Which of the crystals of space group F-43m has the wanted bulk modulus

Which of the 8 crystals of space group F-43m has a bulk modulus of 213.60 GPa, within 4.00 GPa? We calculate the bulk modulus of one candidate after another with LDA in SIESTA 5.4.2. We begin from the volumes per atom obtained in earlier calculations, shown for each candidate in the table that follows.

```
candidate   volume per atom (Å³)
ZnCdRh4O8                   11.2
LiAlPtSn                    15.8
Li2CuGe                     12.4
Li2CuSb                     14.9
Li2AlPd                     13.4
Li2CuPb                     15.6
Li2CuSn                     14.5
BaSrScTaO6                  13.1
```

For crystals of space group F-43m, earlier results indicate that the volume per atom and the bulk modulus mostly move in opposite directions, with a larger volume per atom going with a lower bulk modulus. We let this guide the search.

We start with BaSrScTaO6 and obtain a bulk modulus of 179.18 GPa. As this falls short, the next choice is Li2CuGe, whose volume per atom of 12.4 Å³ is smaller, and its result is 74.39 GPa. Contrary to the rule of thumb, Li2CuGe takes us further from the target. The volume per atom evidently does not decide everything, and we go on from here. Since the result is below the target, we turn to a crystal with a smaller volume per atom, namely ZnCdRh4O8 (11.2 Å³). It gives 215.78 GPa. We have therefore found the crystal in question and can stop here.